## On the thickness of a film with (110) faces required for a given electron affinity of CdS (zinc blende)

Calculations with HSE06@PBE, performed in GPAW 26.7.0, are used to determine the thickness of a film with (110) faces at which CdS (zinc blende) attains an electron affinity of 4.20 eV, to within 0.02 eV. These calculations start from structures that had already been relaxed with r2SCAN. The set of settings at which calculations were possible is limited to 6.2, 8.2, 10.3 and 12.4 Å.

A first run is made at 8.2 Å, giving 4.13 eV. This value is too low. Since a single run does not indicate in which direction to proceed, a second calculation is made at 12.4 Å, which yields 4.30 eV.

The target falls between the values found at 8.2 Å and 12.4 Å. An intermediate setting, 10.3 Å, is chosen next and gives 4.19 eV. Since this agrees with the target of 4.20 eV to within the tolerance, the search concludes after three runs.